## Choosing the pressure for a desired lattice parameter a in Mg3Cd3Sb4 (P-42m)

The aim of this search is to find the pressure at which the lattice parameter a of Mg3Cd3Sb4 (P-42m) reaches 6.7010 Å, within 0.0100 Å. The question is answered with PET-MAD-S 1.6 calculations in UPET. Runs can be carried out only at 0, 1.5, 3 and 6 GPa, so the answer has to be found among these settings.

The initial run is made at 1.5 GPa and gives 6.6329 Å. So far the value is too low. Since pressure usually shortens the lattice parameters, the next setting should lie on the side that corrects this, and 0 GPa was chosen. It gave 6.7036 Å. With this result the target of 6.7010 Å is met within the tolerance, and the search ends. By interpolation between the calculated results, exactly 6.7010 Å would correspond to a setting of about 0.06 GPa.